At which biaxial strain in the (001) plane does the density of Ta3NbO10 (Cm) reach 6.78 g/cm³, within 0.02 g/cm³? Calculations with HSE06 in VASP answer this. Runs are available only at -1.6, -0.8, 0, +0.8 and +1.6 %.

The first run, at 0 %, gives 6.88 g/cm³. Because stretching a crystal usually lowers its density, a result that is too high points to +0.8 %. That run gives 6.81 g/cm³.

Continuing in the same direction to +1.6 % gives 6.73 g/cm³, since the last step was not enough. No available setting reaches 6.78 g/cm³ within tolerance. It lies between the results for the neighbours +0.8 % and +1.6 %, of which +0.8 % is closer, with 6.81 g/cm³. A straight line between them gives about +1.10 %.

All runs, in the order made:

\begin{tabular}{lr}
\hline
strain (\%) & density (g/cm³) \\
\hline
0 & 6.88 \\
0.8 & 6.81 \\
1.6 & 6.73 \\
\hline
\end{tabular}